This search went through 13 crystals of space group C2/m that contain arsenic to find one with a maximum atomic spin moment of 6.62 μB, within 0.20 μB, with the maximum atomic spin moment obtained for each candidate in turn from PBE+U calculations in VASP. For each candidate, the volume per atom was available from previous calculations. These values are listed here.

```
candidate    volume per atom (Å³)
GdAsP2                      20.34
Sr2FeAs2O8                  16.40
Eu2Cd2As3                   26.43
Ca2CoAs2O8                  14.63
Eu3CuPd8As6                 18.80
Mg3NiAs2O9                  12.41
Ba2MnAs2O8                  18.36
VCo3AsO8                    11.34
Fe2As2O7                    12.79
Rb3FeAs2O8                  16.41
Ni2As2O7                    12.05
CoPb2As2O8                  16.72
GdPd3As2                    18.29
```

We used a trend seen in earlier results for crystals of space group C2/m that contain arsenic: a larger volume per atom mostly went with a larger maximum atomic spin moment.

Ca2CoAs2O8 was taken first, and its maximum atomic spin moment came out at 2.72 μB. The value fell short of the target, so the search turned to a crystal with a larger volume per atom, GdAsP2 at 20.34 Å³. The result was 6.92 μB. From the last two results, a linear estimate pointed to a volume per atom of about 19.93 Å³. Among the remaining candidates, Eu3CuPd8As6 was closest, with 18.80 Å³, and its result was 6.71 μB. This crystal met the requirement, and no further candidates were checked.